# Locating the share of Ta replaced by Bi at which Ta2O5 (Cmmm) reached the desired lattice parameter c

For Ta2O5 (Cmmm), the aim was to find the share of Ta replaced by Bi at which the lattice parameter c came to 3.8495 Å, to within 0.0010 Å. This was done by calculations with HSE06, using the unnamed code. No settings other than 0, 8.33, 12.5 and 25 % could be used for the runs.

A first run was made at 25 %. It gave 3.8743 Å. The first run used the extreme setting at one end of the available range, and its value was already too high. Only settings on one side of it could therefore bring the value down, and the next run used 8.33 %, which gave 3.8577 Å. A linear estimate from the last two runs placed the target near 0.1 %. The run was made at the nearest available setting, 0 %, and gave 3.8491 Å. Since the value was within the tolerance, the search concluded, having required three runs in all.

All calculations mentioned in this section appear below, listed in the sequence in which they were run.

| share replaced (%) | c (Å) |
|---|---|
| 25 | 3.8743 |
| 8.33 | 3.8577 |
| 0 | 3.8491 |